Using PW91 in GPAW, we look for the pressure at which AlGaIn2S6 (R3) has a band gap of 0.69 eV, give or take 0.02 eV. The geometries come from an earlier relaxation with PBE. Calculations are only available at the following settings: 0, 1, 2 and 4 GPa.

We start at 0 GPa, which gives 0.59 eV. A first run at the outermost setting gave a value that was too low. The only way to go from there is toward the other end, so we tried 1 GPa next and got 0.68 eV. That is inside the tolerance for a target of 0.69 eV, so we stop after two runs.